Matching a set density: survey of crystals that contain nickel

This memo sets out a search among 10 crystals that contain nickel for a density of 9.91 g/cm³ within 0.20 g/cm³, calculating one candidate at a time with PBEsol in VASP. The candidates and their known mean atomic masses are listed below.

\begin{tabular}{lrr}
\hline
candidate & structure & mean atomic mass (u) \\
\hline
NiWMo & P3m1 & 113 \\
CoNiMo2 & P3m1 & 77 \\
NiIr3Si2Ge2 & Pm & 105 \\
NiRh & WC type & 81 \\
Fe4Ni2PdPt & Pmm2 & 80 \\
TaVNi6 & Pmm2 & 73 \\
AlCoNiCu & P4mm & 52 \\
HfNb2NiSi4 & Pm & 67 \\
Ni3PtSi8 & Pm-3m & 50 \\
VNiAs & half-Heusler & 62 \\
\hline
\end{tabular}

Earlier results for crystals that contain nickel show that those with a higher mean atomic mass mostly have a higher density. This guides the choice of candidates.

The first calculation, for HfNb2NiSi4, yields 7.50 g/cm³. This is below the target, so a crystal with a higher mean atomic mass was chosen next: NiRh, whose mean atomic mass is 81 u. It gives 10.93 g/cm³. The straight line through the two latest results meets the target at a mean atomic mass of about 77 u. Among the remaining crystals CoNiMo2, with 77 u, is closest, and its result is 9.86 g/cm³. That identifies the crystal sought. The search is complete after three runs.